Which of 13 films with (001) faces has an ionisation energy of 5.215 eV within 0.100 eV? To answer this, candidates were calculated one after another using HSE06 as implemented in VASP. Prior to these calculations, the geometries were optimised with PBEsol. The table below gives the band gap of each candidate, taken from earlier calculations.

| candidate | crystal structure | film | band gap (eV) |
|---|---|---|---|
| HfTiTeO3(001) | – | 7 Å, Te at the surface | 1.10 |
| KSbO2(001) | C2/c | 11.5 Å | 2.86 |
| Ti3S2O4(001) | – | 7 Å, S at the surface | 2.06 |
| SiGe2H(001) | – | 10 Å, H-capped, H at the surface | 1.65 |
| AgCl(001) | – | 8 Å, Ag at the surface | 2.54 |
| Sc2GaN3(001) | I4/mmm | 19.7 Å | 1.39 |
| NaTaO3(001) | Pnma | 5.5 Å | 5.01 |
| Ta2O5(001) | C2/c | 10.7 Å | 4.00 |
| Ca2MgO3(001) | – | 14 Å, Mg at the surface | 4.37 |
| LaTaO4(001) | P2_1/c | 11.5 Å | 5.42 |
| KF(001) | rock salt | 5.3 Å | 6.62 |
| AlInSi2O7(001) | – | 9 Å, In at the surface | 3.53 |
| Sb2O3(001) | Pccn | 10.8 Å | 2.89 |

Among films with (001) faces, a larger band gap has in earlier results mostly gone with a higher ionisation energy. The selection of candidates was guided accordingly.

The calculation for Sc2GaN3(001), the first candidate, gives 4.122 eV. The value lies below the target. The next candidate, KSbO2(001), has a larger band gap of 2.86 eV and yields 5.159 eV. This crystal is therefore the one sought, and the search ends here.